### Crystals that contain bismuth: screening by volume per atom

Which of 10 crystals that contain bismuth has a volume per atom of 27.4 Å³, within 0.8 Å³? To answer this, the volume per atom is computed for each candidate in turn, with r2SCAN+D3(BJ) in the unnamed code.

The table below lists each candidate together with its mean atomic mass, which is already known.

```
candidate,structure,mean atomic mass (u)
Bi2Sb2S3,R-3m,108
AlInBiAs,R3m,106
InBiTe2S,R3m,122
BiTeI,P3m1,154
Bi4Sb2Te9,C2/m,149
Ga2CdBi2,Cmmm,134
Bi2Sb4Te9,Cm,137
LaAl2BiO6,P4/nbm,50
SrBiAsO6,P312,52
Y2Bi2NCl,P3m1,108
```

In selecting candidates, use was made of the observation that crystals that contain bismuth with a higher mean atomic mass mostly have a larger volume per atom, according to earlier results. The first calculation, for Bi4Sb2Te9, yields a volume per atom of 34.5 Å³. Since the result is too high, InBiTe2S is chosen next for its lower mean atomic mass of 122 u. Its calculated value is 29.7 Å³. The result lies above the target, so Bi2Sb2S3, whose mean atomic mass is lower at 108 u, is calculated next. It yields 27.6 Å³. Its value lies within the tolerance, and it is thus the crystal sought.